The target was a mean nearest-neighbour distance of 2.170 Å for Ba2HfTiO6 (Fm-3m), within 0.001 Å, reached by varying the biaxial strain in the (111) plane. The calculations used PBEsol in VASP 6.6.1. Runs were possible only at 0, +0.5, +1 and +1.5 %.

Run 1 was made at 0 % and gave 2.167 Å. The last value came out too low. As stretching a crystal usually moves its atoms apart, the appropriate side was clear, and +0.5 % produced 2.170 Å. The result fell inside the tolerance, so no further runs were made. The search took two runs.